**Volume per atom across crystals of space group P31m that contain phosphorus: locating a wanted value**

We look for a crystal among 12 crystals of space group P31m that contain phosphorus with a volume per atom of 27.913 Å³, to within 0.600 Å³. Each candidate is calculated separately, using r2SCAN in the unnamed plane-wave code.

The following table gives the known mean atomic mass of each candidate.

```
candidate,mean atomic mass (u)
Ga6As3P2N,59.9
Ga6P5N,48.9
B6Sb5P,58.7
GaB5P6,25.8
Al3In3Sb2AsP3,69.7
Ga2InB3P3N3,35.1
Ga6As3PN2,58.5
In6SbAs2P3,87.8
GaIn5P6,69.1
B6SbP5,28.5
In6Sb3As2P,102.9
Al6PN5,21.9
```

Earlier results for crystals of space group P31m that contain phosphorus show that those with a higher mean atomic mass mostly have a larger volume per atom. This guides which candidate to try next. The search begins with Ga6P5N, whose volume per atom is 18.478 Å³. Since the value is too low, we pick Al3In3Sb2AsP3, whose mean atomic mass is higher at 69.7 u. The calculation gives 26.194 Å³. The target lies above this result, so the search continues with In6SbAs2P3, which has a higher mean atomic mass of 87.8 u. It yields 28.093 Å³. Its result is within the tolerance, so the search stops here with this crystal as the answer.